**Finding the thickness of a film with (110) faces at which NiPt (P4/mmm) has a given mean nearest-neighbour distance**

We want the mean nearest-neighbour distance of NiPt (P4/mmm) to be 2.5142 Å, within 0.0020 Å. The question is which thickness of a film with (110) faces gives this. Calculations with PBEsol in VASP 6.6.1 answer it. Calculations are available only at 3.8, 5.7, 7.6 and 9.5 Å.

First, a run at 9.5 Å. This gives 2.5618 Å.

Since the first run sits at the end of the range and gives a value that is too high, only one direction is open. We try 7.6 Å. This gives 2.5517 Å.

Right direction, not far enough. Next is 3.8 Å, which gives 2.5129 Å.

This meets the target of 2.5142 Å within the tolerance. The search took three runs.